Crystals that contain aluminium with a given elastic constant C44

Which of 16 crystals that contain aluminium has an elastic constant C44 of 106.4 GPa, within 4.0 GPa? The elastic constant C44 is calculated with SevenNet-l3i5 in SevenNet 0.13.0, one candidate at a time. For each candidate, the formation energy is known from earlier calculations:

| candidate | formation energy (eV/atom) |
|---|---|
| TaMnAlIr (F-43m) | -0.65 |
| Al5Co (I4/mcm) | -0.34 |
| Al3Ni2Cu3Pd4 (P3m1) | -0.43 |
| Hf4AlGeC2 (P-6m2) | -0.81 |
| Al2GaB2N5 (R3m) | -0.81 |
| Al2Co2Cu (I4/mmm) | -0.34 |
| Al3InP2N2 (R3m) | -0.50 |
| ZnAl4CdO8 (F-43m) | -2.52 |
| AlNiIrRu (R3m) | -0.23 |
| TiAlN2 (P-4m2) | -1.31 |
| Ba2AlSbO6 (P4/mmm) | -2.38 |
| MnAlNi (P6_3/mmc) | -0.43 |
| AlGa6Sb7 (R3) | -0.14 |
| Al3Ni2Ru (P-3m1) | -0.71 |
| Al3InO6 (R-3) | -2.54 |
| Sr2TaAlO6 (P4/mcc) | -3.03 |

Within crystals that contain aluminium, earlier data link a higher formation energy with a lower elastic constant C44 in most cases. This guides the choice, and the rule is not applied beyond crystals that contain aluminium.

Al3Ni2Ru comes first and gives 41.8 GPa.

Below target, so a lower formation energy is needed. ZnAl4CdO8, at -2.52 eV/atom, gives 107.1 GPa.

The value lies within the tolerance, so this crystal is the answer to the search.